### Finding a crystal of the right effective electron mass among crystals that contain phosphorus

Among 9 crystals that contain phosphorus, we look for one whose effective electron mass is 0.291 mₑ, allowing 0.007 mₑ. Each candidate's effective electron mass is calculated in turn using HISS in the unnamed code.

The following table gives the minimum direct gap of every candidate, as found in earlier calculations.

| candidate | minimum direct gap (eV) |
|---|---|
| Cu3P (ReO3 type) | 1.600 |
| Al6SbAs4P (P3m1) | 1.657 |
| Al2Ga4Sb3P3 (P3m1) | 0.527 |
| Ag3P (ReO3 type) | 2.098 |
| Na3P (ReO3 type) | 1.270 |
| IrGeP (Pmn2_1) | 1.348 |
| Al2GaIn2P5 (R3m) | 2.432 |
| Al2Ga4P3N3 (P3m1) | 0.561 |
| In6SbAs4P (P3m1) | 0.364 |

Among crystals that contain phosphorus, a larger minimum direct gap has mostly gone together with a larger effective electron mass in earlier results. This trend, which we apply only within crystals that contain phosphorus, guides our choice.

Al2Ga4P3N3 is calculated first, and its effective electron mass is 0.207 mₑ.

The value is too low. A larger minimum direct gap should help, so we take Na3P, whose minimum direct gap is 1.270 eV, and obtain 0.266 mₑ.

Drawing a straight line through the last two results, we expect the target near a minimum direct gap of 1.570 eV. The closest remaining candidate is Cu3P (1.600 eV), which yields 0.291 mₑ.

This crystal satisfies the target of 0.291 mₑ, which ends the search.